Among 12 crystals that contain calcium, we look for one with a volume per atom of 14.2 Å³, within 0.7 Å³. The volume per atom is calculated for one candidate at a time with N12 in VASP.

The mean atomic mass of every candidate is already known and is listed in the table below.

| candidate | mean atomic mass (u) |
|---|---|
| CaPdTe (I4_1md) | 91.4 |
| CaMgInAgSe4 (I-4) | 75.4 |
| Ca3NbVO8 (Cm) | 30.2 |
| CaMn2P2 (P-3m1) | 42.4 |
| Ca3V2O8 (C2/m) | 26.9 |
| Ca3Nb2O8 (C2/m) | 33.4 |
| Ca2LiRuO6 (I4/m) | 28.4 |
| CaO (rock salt) | 28.0 |
| CaSiO3 (cubic perovskite) | 23.2 |
| CaS2 (Immm) | 34.7 |
| Ca2InAgSe4 (I-42m) | 77.3 |
| CaMn2As2 (P-3m1) | 60.0 |

In earlier results for crystals that contain calcium, the mean atomic mass and the volume per atom have mostly risen together, so that a higher mean atomic mass meant a larger volume per atom. The search follows this trend.

We start with CaSiO3. Its volume per atom is 8.9 Å³.

The last result lies below the target, which calls for a higher mean atomic mass. The candidate CaS2, at 34.7 u, yields 22.6 Å³.

A linear estimate from the two latest results suggests a mean atomic mass of roughly 27.6 u. Among those not yet tried, CaO is nearest, with 28.0 u. Its result is 13.4 Å³.

Joining the last two results with a straight line points to a mean atomic mass near 28.6 u. The closest remaining candidate is Ca2LiRuO6, at 28.4 u, which yields 10.9 Å³.

The rule of thumb does not hold for Ca2LiRuO6, whose result moved away from the target. Other things besides the mean atomic mass matter, so the search continues. Since the value falls short, the search moves to Ca3Nb2O8, whose mean atomic mass of 33.4 u is higher. It gives 14.3 Å³.

Ca3Nb2O8 meets the target with 14.3 Å³, after five runs.